The question addressed here is which of 10 crystals that contain oxygen reaches a Debye temperature of 287 K, with a tolerance of 9 K. It is answered by calculating the Debye temperature with MACE-MPA-0 in MACE, candidate by candidate.

For each candidate, the volume per atom is available from earlier work and appears in the table below.

```
candidate   structure  volume per atom (Å³)
Ca2LaTaO6        C2/m                  14.6
YScTi2O6        P-3m1                  12.3
Ga2In2SiO8       C2/m                  12.5
SrZnO2         P4/mmm                  14.2
CoNi2TeO6          R3                  11.0
MgSn5O6            Cm                  18.7
KSn2BiO6       P4/mmm                  13.7
ZrHf2SnO8        C2/m                  11.1
SrTi2PbO6       Fm-3m                  12.4
HfGeO4          I-4m2                  12.6
```

For crystals that contain oxygen, previous results show a tendency for the Debye temperature to be lower where the volume per atom is larger. This is used to guide the search. The first candidate is ZrHf2SnO8, whose Debye temperature comes out as 499 K. With the value too high, Ca2LaTaO6 is chosen next for its larger volume per atom of 14.6 Å³. The calculation returns 408 K. Too high, so MgSn5O6 is tried next, with a larger volume per atom of 18.7 Å³. Its result is 198 K. The search ends here without a match. Judging by the results obtained so far and by the rule that guided the search, the crystal sought should have a volume per atom between 14.6 Å³ and 18.7 Å³, yet none of the candidates not yet computed falls within that interval. The closest value found was that of MgSn5O6, at 198 K.